For a set of 10 crystals that contain aluminium, a candidate with an elastic constant C13 of 60.02 GPa, within 2.00 GPa, was sought. The calculations were performed with UPET and PET-OMAD-S, one candidate at a time.

Earlier calculations provide the volume per atom for every candidate. These values are given below.

```
candidate	volume per atom (Å³)
AlGa3PN3 (P3m1)	13.17
AlIn2Sb2P (I-4m2)	29.46
Ga3AlAs4 (R3m)	22.77
KNaAl2Te4 (I422)	29.59
YAl2Si2 (P-3m1)	19.59
Al3CuTe2S3 (P-62m)	27.16
Al2InSb2As (P3m1)	28.68
Y2Al2GaN5 (R3m)	13.49
Ti2Al3C4 (P6_3/mmc)	10.67
AlGa2In2P5 (I-4m2)	22.21
```

Candidates were selected with the help of earlier results for crystals that contain aluminium, which show that a larger volume per atom mostly coincides with a lower elastic constant C13.

Initially, Ti2Al3C4 was calculated, and its elastic constant C13 was found to be 85.66 GPa. The result lay above the target. Accordingly, a candidate with a larger volume per atom was selected, namely YAl2Si2 (19.59 Å³), which gave 60.01 GPa. With this value, the crystal sought was found, and no further candidates were examined.